**Screening crystals of three elements for a chosen minimum direct gap**

In this example we search 9 crystals of three elements for a minimum direct gap of 2.4 eV, allowing 0.1 eV, and we calculate the minimum direct gap of one candidate at a time with PBE0 in PySCF. Before these calculations were made, the crystal structures had been relaxed with a different method, PBEsol. To steer the search we use the mean atomic mass, which is already known for every candidate, as shown in the table below.

```json
[
  {"candidate": "ScGaN2", "structure": "P3m1", "mean atomic mass (u)": 35.7},
  {"candidate": "ZnHg2Se3", "structure": "I-4m2", "mean atomic mass (u)": 117.2},
  {"candidate": "GaBP2", "structure": "P3m1", "mean atomic mass (u)": 35.6},
  {"candidate": "Pb3Te2S", "structure": "P-3m1", "mean atomic mass (u)": 151.5},
  {"candidate": "In3AsP2", "structure": "P3m1", "mean atomic mass (u)": 80.2},
  {"candidate": "PbTiO3", "structure": "cubic perovskite", "mean atomic mass (u)": 60.6},
  {"candidate": "BaLiAs", "structure": "P-6m2", "mean atomic mass (u)": 73.1},
  {"candidate": "SiGeO4", "structure": "Cmmm", "mean atomic mass (u)": 27.5},
  {"candidate": "Si3GeC4", "structure": "Pmm2", "mean atomic mass (u)": 25.6}
]
```

Since earlier results for crystals of three elements mostly pair a higher mean atomic mass with a smaller minimum direct gap, we can use the mean atomic mass to steer the search among these candidates.

Beginning with ZnHg2Se3, we find a minimum direct gap of 0.8 eV.

Since the value is too low, the search turns to a lower mean atomic mass, choosing PbTiO3 (60.6 u). It gives 3.5 eV.

If we draw a straight line through the last two results, the target falls at a mean atomic mass of roughly 83.7 u. The closest remaining candidate is In3AsP2, at 80.2 u, which yields 1.6 eV.

A straight line through the last two results puts the target at a mean atomic mass of about 71.9 u. Of the crystals left, BaLiAs comes nearest, with 73.1 u, and it gives 1.9 eV.

So the search comes to an end without finding the crystal. If the guiding rule holds, its mean atomic mass ought to lie between 60.6 u and 73.1 u, and the results gathered so far agree with that, but no candidate we have not yet tried has a mean atomic mass in this range. The closest value we obtained was 1.9 eV, for BaLiAs.